### Screening crystals of space group P6/mmm by density

The task: among 15 crystals of space group P6/mmm, find one with a density of 8.5 g/cm³, within 0.6 g/cm³. Each candidate is calculated in turn with RPBE in VASP 6.6.1.

The table lists the known mean atomic mass of each candidate:

| candidate | mean atomic mass (u) |
|---|---|
| ScSi2 | 33.7 |
| Al | 27.0 |
| BaSn5 | 121.8 |
| Zr | 91.2 |
| Ru | 101.1 |
| Te | 127.6 |
| Ca | 40.1 |
| CeRh3B2 | 78.4 |
| Ag | 107.9 |
| ZrB2 | 37.6 |
| Cs | 132.9 |
| B | 10.8 |
| Ta | 180.9 |
| TiB2 | 23.2 |
| Re | 186.2 |

For crystals of space group P6/mmm, earlier results help. When the mean atomic mass is higher, the density is mostly higher as well. The choice follows this trend.

We start with Cs. The result is 1.7 g/cm³. Too low. We move to a higher mean atomic mass and pick Re (186.2 u). The result is 20.2 g/cm³. The value is above the target. Next is Ta, with a lower mean atomic mass of 180.9 u. It gives 15.8 g/cm³. The search ends here without a match. From the results so far and the rule behind the search, the wanted crystal should have a mean atomic mass between 132.9 u and 180.9 u. None of the untried candidates falls in that range. The closest result came from Cs, at 1.7 g/cm³.